At which pressure does the mean nearest-neighbour distance of MgB2Br8 (P-3m1) reach 2.048 Å, within 0.004 Å? This is determined by calculations with PBE+D3(BJ) in GPAW 26.7.0. Runs are possible only at the following settings: 0, 2, 4 and 8 GPa.

Run 1, at 0 GPa: 2.081 Å. Result so far: too high. It is known that pressure usually brings the atoms closer together. Accordingly, 4 GPa was run next and gave 2.057 Å.

Since the last step fell short, the setting is moved on to 8 GPa, which gives 2.037 Å. No setting meets the tolerance. The target of 2.048 Å lies between the results for 4 GPa and 8 GPa, which are neighbouring settings, but neither result is close enough. The closest is 4 GPa, with 2.057 Å. A straight line between the two results reaches the target at about 5.8 GPa.

All runs described above are listed below in the order in which they were carried out.

| pressure (GPa) | mean nearest-neighbour distance (Å) |
|---|---|
| 0 | 2.081 |
| 4 | 2.057 |
| 8 | 2.037 |